Finding a crystal with a given volume per atom among crystals that contain bromine

This section identifies which of 9 crystals that contain bromine has a volume per atom of 23.74 Å³, within 0.80 Å³. We calculated candidates one by one with PET-OMat-S in UPET 0.3.1. The mean atomic mass of each candidate is known and given in the table.

```
candidate,structure,mean atomic mass (u)
Cs2TlBiBr6,Fm-3m,115.86
Ce3GaBr3,Pm-3m,104.26
NaAgBrCl,R3m,61.55
Cs2SnPbBr6,P4/mmm,107.12
Li6Br3N,I4/m,29.54
Cs2InBiBrCl5,I4mm,84.68
NaYBr2Cl2,R3m,57.10
RbBr,rock salt,82.69
Na5BrCl4,I4/mmm,33.67
```

We guided the choice by a trend seen in earlier results for crystals that contain bromine. Those with a higher mean atomic mass mostly show a larger volume per atom.

The first candidate is Cs2TlBiBr6. Its volume per atom is 44.39 Å³. To lower the result, we chose NaYBr2Cl2, whose mean atomic mass is lower (57.10 u). This gives 28.70 Å³. A straight line through the last two results puts the target at a mean atomic mass of about 38.52 u. Of the remaining candidates, Na5BrCl4 comes nearest (33.67 u). It gives 24.06 Å³. The result is within the tolerance, so the search ends with this crystal after three runs.